Searching crystals of space group Pm-3m for a target shear modulus

Among 13 crystals of space group Pm-3m, the crystal with a shear modulus of 67.5 GPa, within 6.0 GPa, was searched for by calculating candidates individually with PET-OMAD-S in UPET. The table below gives the volume per atom of every candidate as known from previous calculations.

| candidate | volume per atom (Å³) |
|---|---|
| Ti3InN | 14.286 |
| MgZn3O4 | 9.631 |
| Y3TiN4 | 13.071 |
| NbO | 12.288 |
| Mg8GePb3 | 25.222 |
| RbLi3I4 | 33.978 |
| Ti3NbC4 | 10.188 |
| CuAg3Br4 | 21.860 |
| Y4BiAs3 | 25.534 |
| SrCa3O4 | 14.445 |
| Zr4CN3 | 12.010 |
| Na3LiBr4 | 24.719 |
| HfV3C4 | 9.698 |

Earlier data for crystals of space group Pm-3m suggest that the volume per atom and the shear modulus vary in opposite directions: where the volume per atom is larger, the shear modulus is mostly lower. The choice of candidates followed this pattern. The first candidate, NbO, gave a shear modulus of 117.3 GPa. To lower the value, a candidate with a larger volume per atom was selected. CuAg3Br4, with 21.860 Å³, gave 10.1 GPa. A linear estimate based on the two latest results puts the target near a volume per atom of 16.735 Å³. The nearest remaining candidate is SrCa3O4, with 14.445 Å³, which yielded 71.3 GPa. This crystal thus satisfies the target of 67.5 GPa and concludes the search.